The aim is to find the biaxial strain in the (0001) plane at which the density of InP (wurtzite) reaches 4.700 g/cm³, within 0.010 g/cm³. This is determined by calculations with PBEsol in VASP 6.6.1. Only the settings -2, -1, 0, +1 and +2 % can be used for the runs.

The first run, at 0 %, gave 4.768 g/cm³. It is known that stretching a crystal usually lowers its density. Because the current value is too high, +1 % was chosen next, and it yielded 4.700 g/cm³. The target of 4.700 g/cm³ is thereby met within the tolerance, and the search was stopped.